We determine the biaxial strain in the (001) plane for which the birefringence of MgCu2SiS4 (I-42m) comes to 0.0507, within 0.0030, by a sequence of calculations with PBEsol in the unnamed code. At settings other than 0, +0.75, +1.5 and +2.25 %, no runs could be done.

The search begins at 0 %, where the result is 0.0879. At the outermost setting the first result exceeds the target. The remaining candidates all lie on one side of it, so +1.5 % follows, with the result 0.0527. This lies within the tolerance, and the search ends after two runs.